Control of the minimum direct gap of SnS2 (P6_3mc) by way of the number of layers

For SnS2 (P6_3mc), the minimum direct gap is to be brought to 1.58 eV, within 0.02 eV, by varying the number of layers. Calculations with PBE+D3 in Quantum ESPRESSO supply the values. All structures had been relaxed with PBE+D3(BJ) before these calculations. No setting other than 1, 2, 3 and 5 layers is available for a run.

A first calculation at 1 layer yields 1.83 eV. A value too high at the extreme setting leaves settings on one side only. Of these, 2 layers comes next. Its result is 1.67 eV.

The last step went the right way but not far enough. The next run, at 3 layers, gives 1.59 eV. The target was 1.58 eV. This result is within the tolerance, so no further run is needed.

Below, the same runs appear in tabular form, earliest first.

\begin{tabular}{lr}
\hline
layers & minimum direct gap (eV) \\
\hline
1 & 1.83 \\
2 & 1.67 \\
3 & 1.59 \\
\hline
\end{tabular}